## Finding the biaxial strain in the (010) plane that gives ScGaO3 (Cm) a chosen volume per atom

I tried to determine the biaxial strain in the (010) plane at which ScGaO3 (Cm) reaches a volume per atom of 10.99 Å³, allowing a deviation of 0.02 Å³. All runs were done with r2SCAN in the unnamed plane-wave code. My calculations are limited to the settings -2.4, -1.6, -0.8 and 0 %.

The first calculation was at 0 %, and the result was 11.23 Å³. Because stretching a crystal usually gives it more volume, and my value was too high, I tried -1.6 % next and obtained 10.98 Å³. So the answer is -1.6 %, where the value is 10.98 Å³. This took two runs. Between the runs, the value should pass exactly 10.99 Å³ at about -1.536 %, according to an interpolation.